## Finding a target volume per atom among crystals that contain mercury

Which of 10 crystals that contain mercury has a volume per atom of 10.8 Å³, within 0.7 Å³? This is answered by calculating the volume per atom of one candidate at a time, with LDA in VASP 6.6.1.

Each candidate's mean atomic mass was available from the start and is listed below.

| candidate | mean atomic mass (u) |
|---|---|
| MgHgSe2 (P3m1) | 95.71 |
| Hg2O (Pn-3m) | 139.06 |
| Mg2CdHg2S5 (I-4m2) | 72.25 |
| Hg6SeS5 (P3m1) | 120.23 |
| CdHgS2 (P-4m2) | 94.28 |
| CsHgSbSe2S (Cmc2_1) | 107.54 |
| MgHgPd2O4 (C2/m) | 62.72 |
| CdNi4HgO8 (F-43m) | 48.27 |
| HgCdTe2 (P-4m2) | 142.05 |
| Mg4CdHgO6 (P2/m) | 42.18 |

The choice of candidates is guided by earlier results for crystals that contain mercury. In these, a higher mean atomic mass has mostly come with a larger volume per atom. First, HgCdTe2 is calculated. Its volume per atom is 33.4 Å³. To bring the result down, the search picks a crystal with a lower mean atomic mass: CdNi4HgO8 (48.27 u). It gives 10.6 Å³. This is the crystal that was looked for, found after two runs.